Matching a set lattice parameter b within crystals of space group Ama2

One candidate at a time, calculations with PBEsol in CP2K determine the lattice parameter b until one of 9 crystals of space group Ama2 gives 7.12 Å within 0.04 Å. The following table lists the mean atomic mass of each candidate, which is already known.

| candidate | mean atomic mass (u) |
|---|---|
| InAgS2 | 71.7 |
| ZnIn2S4 | 60.5 |
| TaW3 | 183.1 |
| TiW3 | 149.8 |
| CuInS2 | 60.6 |
| W3Mo | 161.9 |
| ZnAg2SnTe4 | 113.8 |
| In2CuAgS4 | 66.2 |
| NbW3 | 161.1 |

In earlier results for crystals of space group Ama2, the lattice parameter b is mostly smaller when the mean atomic mass is higher. The candidates are chosen with this in mind.

The first result, for NbW3, is 7.17 Å. The result exceeds the target. The search moves to a higher mean atomic mass and takes W3Mo (161.9 u), which gives 7.09 Å. This matches the target of 7.12 Å, and the search ends after two runs.